The target was a minimum direct gap of 1.85 eV, within 0.06 eV, among 13 crystals that contain germanium. Each candidate was calculated separately with LDA (VWN) in FLEUR. The geometries used here came from an earlier relaxation with rev-vdW-DF2.

The table below gave the known mean atomic mass of each candidate.

| candidate | structure | mean atomic mass (u) |
|---|---|---|
| TiGeO4 | P-4m2 | 30.75 |
| La2GeI2 | R-3m | 120.85 |
| Y2Ge2Te5 | P-3m1 | 106.79 |
| Lu2Ge2Te5 | P-3m1 | 125.91 |
| Zn2GeTe3 | P3m1 | 97.70 |
| Sc2Ge2O5 | P-3m1 | 35.02 |
| MgGeO2 | P4mm | 32.23 |
| GeC | P6_3/mmc | 42.32 |
| GeTe | Cmcm | 100.11 |
| GeSnTeSe | P2_1/m | 99.48 |
| Zn2GeSe3 | P3m1 | 73.38 |
| Ge2SeS | Pmc2_1 | 64.07 |
| GeS | R3m | 52.34 |

Earlier results for crystals that contain germanium had shown that those with a higher mean atomic mass mostly had a smaller minimum direct gap. This guided the choice of candidates.

1. The search started with GeC, for which the result was 0.49 eV.
2. A result that low called for a lower mean atomic mass. The next candidate, TiGeO4, with a mean atomic mass of 30.75 u, gave 1.87 eV.

With this result, the crystal that had been sought was found after two runs.